# Finding the pressure that gives Zn4SeS3 (P-43m) a target minimum direct gap

The question addressed here is what pressure gives Zn4SeS3 (P-43m) a minimum direct gap of 2.07 eV, to within 0.03 eV. Each step is a calculation with PBE+U, carried out in Quantum ESPRESSO. The available settings are limited to 0, 5, 10 and 15 GPa.

The first run, at 0 GPa, gives 1.81 eV.

An undershoot at the very first run, which used the outermost setting, leaves a single direction open. Moving one step in that direction, to 5 GPa, gives 2.07 eV.

That lies close enough to 2.07 eV, and the search stops after two runs.